The target is a density of 4.88 g/cm³ for MgZnCdTe3 (P3m1), within 0.01 g/cm³. To find the biaxial strain in the (0001) plane that gives it, runs with PBE in VASP 6.6.1 were made. Runs are restricted to -0.5, 0, +0.5 and +1 %, and no intermediate settings can be computed.

With the first setting, +0.5 %, the value is 4.82 g/cm³. So far the value is too low. Since stretching a crystal usually lowers its density, the next setting lies on the side that corrects this, and 0 % gives 4.85 g/cm³. From a linear estimate through the last two runs, the target lies at about −0.50 %. The closest setting, −0.5 %, gives 4.88 g/cm³. That is close enough to 4.88 g/cm³, so the search stops after three runs.